Target: an elastic constant C11 of 259.0 GPa, within 20.0 GPa, among 13 crystals of space group I4_1md. Calculations run one candidate at a time, with SevenNet-0 in SevenNet.

Volume per atom of each candidate, from earlier calculations:

| candidate | volume per atom (Å³) |
|---|---|
| Al2TeS2 | 26.494 |
| NbAs | 17.991 |
| LaAuSi | 23.509 |
| RuWO4 | 11.502 |
| TiMoB2 | 10.361 |
| TaN | 10.975 |
| YTaO4 | 13.567 |
| CrMoB2 | 9.433 |
| FeMoB2 | 9.445 |
| NbP | 16.197 |
| NbN | 11.076 |
| WAs | 16.597 |
| TaAs | 17.687 |

In crystals of space group I4_1md, volume per atom is a useful guide, since earlier results mostly pair a larger volume per atom with a lower elastic constant C11.

First candidate: NbP, with an elastic constant C11 of 290.6 GPa. Since the value is too high, TaAs is tried next for its larger volume per atom of 17.687 Å³. It gives 246.7 GPa. Found after two runs: this crystal is within the tolerance of the target value.